The task is to find which of 11 crystals that contain strontium has a minimum direct gap of 2.10 eV, within 0.07 eV. The minimum direct gap is calculated for one candidate at a time, with AM05 in Quantum ESPRESSO 7.5. Before these calculations, the structures were relaxed with PBE, which is not the method used for the values themselves.

Each candidate's mean atomic mass is known already. These values are listed below.

| candidate | mean atomic mass (u) |
|---|---|
| SrCaTi2O6 (P4/mmm) | 31.9 |
| Sr2CaTi2O7 (I4mm) | 35.3 |
| SrLi2Ta2O7 (I4/mmm) | 47.9 |
| SrHfO3 (Cmcm) | 62.8 |
| BaSrHf2O6 (P4/mmm) | 67.8 |
| SrHfO3 (cubic perovskite) | 62.8 |
| Sr3ZrSn2O9 (Cmmm) | 49.0 |
| Sr2ZrHfO6 (P4/mmm) | 54.1 |
| Sr2HfTiO6 (Fm-3m) | 49.8 |
| Sr2HfTiO6 (Amm2) | 49.8 |
| SrHfO3 (I4/mcm) | 62.8 |

Within crystals that contain strontium, those with a higher mean atomic mass have in earlier results mostly shown a larger minimum direct gap, so the mean atomic mass serves as a guide when choosing among the candidates.

The first candidate is Sr2ZrHfO6, whose minimum direct gap comes out at 3.52 eV.

That is too high, so the next candidate should have a lower mean atomic mass: Sr2CaTi2O7, with 35.3 u, which gives 2.17 eV.

We have therefore found the crystal in question and can stop here.